To identify which of 9 point defects in crystals that contain selenium reaches a change in volume per atom of 2.227 % within 0.200 %, the change in volume per atom is calculated candidate by candidate with r2SCAN+D3(BJ) as implemented in VASP.

The distance to the site's neighbours of each candidate, known from earlier calculations, is listed in the following table.

```
candidate    crystal structure                      defect  mean distance to neighbours (Å)
Pt2SnSe6                 P-3m1                    16.7% Sb                             3.02
Hf2Sn2Se5S3                 Pm  Bi-doped, cell of 24 atoms                             3.09
TaWTe2Se2                 P3m1  Sb-doped, cell of 24 atoms                             2.90
TiSe2                CdI2 type                    12.5% As                             2.54
W2Te2SeS                  P3m1  As-doped, cell of 24 atoms                             2.55
HfSeS                     P3m1  Br-doped, cell of 27 atoms                             2.80
Ta2Se                   P4/nmm                    6.25% Sb                             3.04
HfTi4Se5S5                P3m1                    6.67% As                             2.52
WMoTe2Se2                 P3m1   I-doped, cell of 36 atoms                             2.76
```

Among point defects in crystals that contain selenium, a larger distance to the site's neighbours has been found in earlier results to go mostly with a larger change in volume per atom, and the selection was guided accordingly. For Sb-doped TaWTe2Se2, the first crystal calculated, the change in volume per atom comes out as -1.020 %. The result lies below the target. Accordingly, Bi-doped Hf2Sn2Se5S3, whose distance to the site's neighbours of 3.09 Å is larger, is calculated next and gives 2.845 %. Linear estimation based on the previous two results points to a distance to the site's neighbours of about 3.06 Å. Accordingly, Ta2Se with 6.25% Sb, with 3.04 Å, is calculated next, giving 2.342 %. At 2.342 %, Ta2Se with 6.25% Sb lies within the tolerance, and three runs were required to find it.